### Search over biaxial strain in its plane for a chosen band gap in GeSnSe2S2 (single layer)

For GeSnSe2S2 (single layer), the biaxial strain in its plane giving a band gap of 0.272 eV within 0.007 eV is sought by calculation (PBEsol, FLEUR). The calculations can be done at -1.2, 0, +1.2 and +2.4 % and at no other settings.

Initial setting +2.4 %. Result: 0.311 eV. The starting setting was the end of the available range, and its value was too high. The search can move in one direction only. Next: +1.2 %, giving 0.269 eV.

The target was 0.272 eV, and this result is within tolerance. Done. Interpolation between runs puts exactly 0.272 eV at about +1.29 %.